We search 11 crystals of space group P4/mmm for a density of 3.3 g/cm³, allowing 0.2 g/cm³. One candidate at a time is calculated with PBE in the unnamed code. For all candidates, the mean atomic mass is known in advance:

| candidate | mean atomic mass (u) |
|---|---|
| NaRu | 62.03 |
| VTl | 127.66 |
| La2Zr2O | 95.25 |
| AlBO2 | 17.45 |
| InSb5 | 120.60 |
| Mg3HfCu | 62.99 |
| GaAs5 | 74.06 |
| Sc4BP3 | 35.44 |
| Be6S | 12.30 |
| Ge3SnSe4 | 81.56 |
| ZrPd3Ge2 | 92.62 |

For crystals of space group P4/mmm, earlier results link mean atomic mass and density: where the mean atomic mass is higher, the density is mostly higher. This trend guides the choice. The first candidate is ZrPd3Ge2, with a density of 9.2 g/cm³. This is too high, so the next candidate has a lower mean atomic mass: AlBO2, at 17.45 u. It gives 3.2 g/cm³. Its value matches the target of 3.3 g/cm³ within the tolerance, so this is the crystal we were looking for.